This section determines the biaxial strain in the (001) plane for which the strain normal to the plane of Gd2MoSiO8 (I-4) is -0.7 % within 0.2 %. All runs use CHGNet 0.3.0 in the chgnet package. Runs are available at -1.5, -0.75, +0.75 and +1.5 % and at no intermediate or further settings.

At -1.5 %, the first calculation gives 1.7 %.

The result so far is too high. Since a crystal that is stretched in a plane usually gets thinner across it, the next run used -0.75 %, which gave 0.8 %.

Drawing a straight line through the last two points puts the target near +0.50 %. The run at +0.75 %, the nearest available setting, gives -0.7 %.

This meets the target within the tolerance. The search stops here, with three runs made in total.